The mean nearest-neighbour distance of ZrHfSn2Te8 (single layer) should reach 2.9141 Å, within 0.0005 Å. The biaxial strain in its plane needed for this is found from PET-OMat-S calculations in UPET. Calculations are available only at the following settings: -1.5, -0.75, 0, +0.75 and +1.5 %.

Starting at 0 %, the value comes out as 2.9165 Å. The result is too high, and because stretching a crystal usually moves its atoms apart, the next setting is -0.75 %. It yields 2.9139 Å. The target of 2.9141 Å is thus met within the tolerance, and the search stops here.